# Target mean nearest-neighbour distance in crystals that contain boron

This search looks for a mean nearest-neighbour distance of 2.4088 Å, within 0.0300 Å, among 12 crystals that contain boron. Each candidate is calculated in turn, using r2SCAN in the unnamed code. Known mean atomic mass of each candidate:

```
candidate          mean atomic mass (u)
Al2B4Sb2AsP3 (Cm)                  42.4
YAl3B2N6 (P3m1)                    23.0
Ti2InB (P6_3/mmc)                  55.3
MgB2 (P6/mmm)                      15.3
CuBS2 (I-42d)                      34.6
Lu2AlGaB8 (Amm2)                   44.4
GaAg2BS4 (I-4)                     53.1
AlB2N3 (P3m1)                      15.1
Al2InB2N5 (R3m)                    26.0
Al2GaB2As5 (Imm2)                  52.0
TiNbB2 (Amm2)                      40.6
LaIr3B2 (P6/mmm)                  122.9
```

For crystals that contain boron, earlier results link the two properties. Those with a higher mean atomic mass mostly have a larger mean nearest-neighbour distance. The next candidate is chosen on this basis.

Candidate 1 is Al2GaB2As5, with a result of 2.2883 Å. The result is below the target. Next is GaAg2BS4, whose mean atomic mass is higher, at 53.1 u. It gives 2.1391 Å. GaAg2BS4 goes the wrong way. The mean atomic mass alone does not decide the result. We continue. To bring the value up toward the target, we pick a crystal with a higher mean atomic mass, namely Ti2InB with 55.3 u. It yields 2.4159 Å. The search is complete. This is the crystal it was looking for.